To find the biaxial strain in its plane that brings the mean nearest-neighbour distance of Pt2Se3S (single layer) to 2.4880 Å within 0.0010 Å, runs with GFN1-xTB in tblite 0.8.0 are made at several settings. Runs could be performed at -2, -1, 0, +1 and +2 % and at no other settings.

Starting at 0 %, the value obtained is 2.4828 Å.

Here the value was too low, and stretching a crystal usually moves its atoms apart. The next setting chosen on that basis was +1 %, giving 2.4886 Å.

Since this is within the tolerance of the target value, the search was complete after two runs.